Starting from 10 films that contain indium, candidates were calculated one by one with PET-OMat-S in UPET to find one with a surface energy of 0.73 J/m², within 0.02 J/m². Values of the mean nearest-neighbour distance were available from earlier calculations for all candidates. They are collected in the table below.

| candidate | crystal structure | film | mean nearest-neighbour distance (Å) |
|---|---|---|---|
| Al2InAsP2(100) | Imm2 | 6.0 Å | 2.408 |
| In3NiAg(11-20) | P3m1 | 9.3 Å | 2.697 |
| InNiAg(100) | I4mm | 9.4 Å | 2.599 |
| AlInBiSb(11-20) | R3m | 6.9 Å | 2.761 |
| VInC2(11-20) | R3m | 8.5 Å | 1.932 |
| AlGa2In2As5(010) | Cm | 8.2 Å | 2.510 |
| InAg(11-20) | WC type | 6.5 Å | 2.839 |
| AlGaInP3(010) | Cm | 5.9 Å | 2.388 |
| GaInSb2(11-20) | P3m1 | 4.5 Å | 2.693 |
| Mg5In(10-10) | P-62m | 9.6 Å | 3.091 |

For films that contain indium, earlier results indicated that the surface energy is mostly lower where the mean nearest-neighbour distance is larger. This was used to pick candidates.

1. The first calculation, for InAg(11-20), gave a surface energy of 0.42 J/m².
2. The result was below the target, and the next candidate was chosen with a smaller mean nearest-neighbour distance. This was AlGa2In2As5(010) (2.510 Å), which gave 0.51 J/m².
3. To raise the value, a smaller mean nearest-neighbour distance was needed. AlGaInP3(010), with a mean nearest-neighbour distance of 2.388 Å, came next and gave 0.76 J/m².
4. The straight line through the two latest results met the target at a mean nearest-neighbour distance of about 2.403 Å, and Al2InAsP2(100), at 2.408 Å, was the nearest candidate left. It gave 0.73 J/m².

With this, the crystal matching 0.73 J/m² had been found, after four runs.